### Target volume per atom of SiGe3O8 (Immm) by varying the biaxial strain in the (001) plane

At which biaxial strain in the (001) plane does the volume per atom of SiGe3O8 (Immm) reach 8.846 Å³, within 0.020 Å³? Calculations with PBE in Quantum ESPRESSO answer this. The possible settings are -3, -2, -1 and 0 %, and no others.

At 0 %, the starting value is 9.319 Å³. So far the result is too high, and stretching a crystal usually gives it more volume. The search therefore moves to -2 %, with 9.003 Å³.

A linear estimate from the last two runs puts the target at about -3.0 %, so we run the closest setting, -3 %, and get 8.848 Å³. The target, 8.846 Å³, is met within tolerance, and the search ends.